Which of 12 films with (110) faces has an ionisation energy of 7.8 eV, within 0.2 eV? We calculate the ionisation energy for one candidate at a time, using PBEsol in VASP.

For every candidate, the mean nearest-neighbour distance is already known from earlier calculations. Here they are.

```
candidate,crystal structure,film,mean nearest-neighbour distance (Å)
HfSiO4(110),I4_1/amd,7.0 Å,1.72
Mg3ZnO4(110),P4/mmm,6.3 Å,2.10
Al5B2N7(110),–,"11 Å, B at the surface",1.74
In2SbP(110),–,"8 Å, Sb at the surface",2.57
GaSb(110),zinc blende,13.0 Å,2.64
RbK2Cl3(110),I4/mmm,9.5 Å,3.12
Sc4InN5(110),I4/mmm,4.5 Å,2.14
Ga5Sb2As3(110),–,"10 Å, Sb at the surface",2.46
GaBi(110),zinc blende,4.5 Å,2.71
K3Sb(110),Fm-3m,11.9 Å,3.51
SiO2(110),rutile,8.9 Å,1.74
In2AsP(110),I-42d,4.2 Å,2.52
```

We can make use of earlier results for films with (110) faces. In those, the mean nearest-neighbour distance and the ionisation energy mostly move in opposite directions, so a larger mean nearest-neighbour distance points to a lower ionisation energy. We start the search with Ga5Sb2As3(110) and obtain 4.5 eV. The value is below the target. We therefore choose HfSiO4(110), which has a smaller mean nearest-neighbour distance of 1.72 Å, and obtain 7.9 eV. This crystal meets the target of 7.8 eV. The search took two runs.